Searching crystals of four elements for a target effective electron mass

The target is an effective electron mass of 0.18 mₑ, within 0.02 mₑ. There are 11 crystals of four elements to choose from. Candidates are calculated one by one, using PBEsol in Quantum ESPRESSO. Each candidate's band gap comes from an earlier calculation. The table gathers these values.

```
candidate             band gap (eV)
Mg3Be2Se4S (I-4m2)            2.617
InPN2O (Cm)                   2.295
ScAl2Ga3N6 (P-4m2)            2.352
YScAl2N4 (Pmmm)               0.650
Mg2ZrTiO6 (P4mm)              2.888
Sc2ZnSnN4 (Pm)                0.818
VZn2AsO7 (C2/m)               2.493
ZnCd3Se4O12 (P-1)             3.236
AlGaIn3P5 (R3m)               0.769
GaInAsP (I2_12_12_1)          0.370
BeCdNCl (P3m1)                0.464
```

Among crystals of four elements, a larger band gap mostly goes with a larger effective electron mass. Earlier results show this. We use it to pick the next candidate.

Start with ZnCd3Se4O12. The calculation gives 0.69 mₑ. The result is above the target. A crystal with a smaller band gap is needed. VZn2AsO7 has a band gap of 2.493 eV, and it gives 2.56 mₑ. Against the rule of thumb, VZn2AsO7 moved the result away from the target. The band gap is not the only factor. The search continues. To lower the result, GaInAsP, with a smaller band gap of 0.370 eV, is calculated next: 0.03 mₑ. A linear estimate from the last two results gives a band gap of about 0.496 eV. BeCdNCl is nearest among those left. Its band gap is 0.464 eV, and it gives 0.20 mₑ. That is close enough to 0.18 mₑ. So this crystal is the answer. It took four runs.